This entry records the search for the biaxial strain in the (0001) plane at which the mean nearest-neighbour distance of YSc2In2N5 (R3m) reaches 2.2788 Å, within 0.0040 Å. Each run is a PBE calculation performed in VASP 6.6.1. Calculations are available only at the following settings: -3, -1.5, 0, +1.5 and +3 %.

The search begins at 0 %, where the result is 2.3141 Å. So far the result is too high. It is known that stretching a crystal usually moves its atoms apart. The search therefore moves to −1.5 %, which yields 2.2965 Å.

Linear estimation from the two latest results suggests a setting of about −3.0 %. The nearest one available, −3 %, returns 2.2793 Å. The deviation from the target is within the tolerance, and the search stops here.